Finding a crystal with a given minimum direct gap among crystals of four elements

The task was to identify, among 11 crystals of four elements, a crystal with a minimum direct gap of 2.49 eV ± 0.20 eV. I calculated candidates one by one using PBEsol in ABINIT. The volume per atom of each candidate is known from earlier calculations and is listed below.

| candidate | volume per atom (Å³) |
|---|---|
| Cs2SiI3Cl3 (R3m) | 36.704 |
| Ca2TiSnO6 (Fm-3m) | 12.173 |
| Hf2SiGeO8 (Cmm2) | 10.410 |
| CaMgC2O6 (R-3) | 10.602 |
| Cs2AgSbCl6 (Fm-3m) | 29.561 |
| CaMg2CdS4 (Cm) | 24.888 |
| AlBSbAs (P3m1) | 20.452 |
| Rb2TaNbO6 (Fm-3m) | 12.998 |
| Al2InSbP2 (Imm2) | 24.461 |
| LuYAl2O6 (R32) | 9.921 |
| ZnIn4CdO8 (F-43m) | 13.314 |

To choose among the candidates, I rely on earlier results for crystals of four elements, which show that those with a larger volume per atom mostly have a smaller minimum direct gap.

I began with Cs2SiI3Cl3, whose minimum direct gap I calculated as 1.05 eV. To bring the value up, I picked Cs2AgSbCl6, with a smaller volume per atom (29.561 Å³), and got 2.26 eV. The result is below the target. Next came CaMg2CdS4, with a smaller volume per atom of 24.888 Å³, which gave 2.56 eV. This crystal is the one I was looking for.